## Looking for a target maximum zone-centre phonon frequency without LO shift among crystals of space group P-3m1

Out of 8 crystals of space group P-3m1, we want the one with a maximum zone-centre phonon frequency without LO shift of 577.89 cm⁻¹, give or take 8.00 cm⁻¹. Each candidate gets its own r2SCAN+D4 run in the unnamed code. What we know going in is the mean atomic mass of every candidate:

| candidate | mean atomic mass (u) |
|---|---|
| In2SeS | 85 |
| La2O3 | 65 |
| Ca2CdO3 | 40 |
| MgBe2N2 | 14 |
| Mg2ZnO3 | 27 |
| Ca2ZnO3 | 32 |
| Sb2O3 | 58 |
| MgBe2As2 | 38 |

We look at earlier results for crystals of space group P-3m1. Those with a higher mean atomic mass mostly show a lower maximum zone-centre phonon frequency without LO shift. So we choose with that in mind.

For MgBe2As2, the maximum zone-centre phonon frequency without LO shift is 491.94 cm⁻¹. That's our starting point. That's below the target. We go for a lower mean atomic mass: Mg2ZnO3, with 27 u. Result: 640.00 cm⁻¹. From the last two points, a straight line gives a mean atomic mass of roughly 32 u. Ca2ZnO3 is closest among the rest, at 32 u. We get 538.17 cm⁻¹. That was three runs in total. Put the results next to the search rule and we get a window for the mean atomic mass, from 27 u to 32 u. None of the untried crystals fits in that window. The nearest value we saw was for Ca2ZnO3: 538.17 cm⁻¹.